Screening crystals of space group P-43m for a chosen band gap

Goal: among 10 crystals of space group P-43m, find one whose band gap is 4.7 eV within 0.1 eV. Calculations use G0W0@PBEsol in VASP, one crystal at a time. Before the calculations, the structures were relaxed with PBEsol. We already have the mean atomic mass for each crystal, listed below.

| candidate | mean atomic mass (u) |
|---|---|
| AlB3P4 | 22.9 |
| Na5Li3O4 | 16.6 |
| AlGa3P4 | 45.0 |
| GaIn3P4 | 67.3 |
| AlB3As4 | 44.9 |
| GaAl3As4 | 56.3 |
| Ga4AsP3 | 55.8 |
| Zn3CdS4 | 54.6 |
| AlB3N4 | 14.4 |
| ScB3N4 | 16.7 |

Earlier results for crystals of space group P-43m show that a higher mean atomic mass mostly goes with a smaller band gap. This guides the choice.

The first candidate is Zn3CdS4. Its band gap comes out as 2.7 eV. This is too low, so we pick a crystal with a lower mean atomic mass: AlB3P4, at 22.9 u. It gives 1.5 eV. Against the rule of thumb, AlB3P4 moves away from the target. The mean atomic mass is not all that matters. Since the result is too low, the next candidate has a lower mean atomic mass: AlB3N4, at 14.4 u, giving 5.1 eV. From the last two results, a straight line gives about 15.3 u for the mean atomic mass. We take Na5Li3O4 (16.6 u) and get 4.7 eV. That is the crystal we were after. The search ends.